Searching crystals of space group Im-3 for a given volume per atom

Problem: which of the 9 crystals of space group Im-3 has a volume per atom of 25.2 Å³, to within 0.1 Å³? The volume per atom is calculated with PBE+U in VASP, one candidate at a time.

Each candidate's mean atomic mass is already available and is listed here.

```
candidate    mean atomic mass (u)
SrMn4Co3O12                  33.8
CaNi3Pt4O12                  59.4
CaMn4Cu3O12                  32.1
YFe4Ni3O12                   34.0
SrMn4Cu3O12                  34.5
DyMn4Co3O12                  37.6
SrCr7O12                     32.2
BaMn4Cu3O12                  37.0
Gd12InNi6                   123.9
```

Earlier results for crystals of space group Im-3 show that those with a higher mean atomic mass mostly have a larger volume per atom. This guides the choice.

1. Candidate 1 is CaMn4Cu3O12, with a volume per atom of 10.1 Å³.
2. Too low, so Gd12InNi6 is tried next, with its higher mean atomic mass of 123.9 u. Result: 25.2 Å³.

This is the crystal we were looking for, so the search ends here.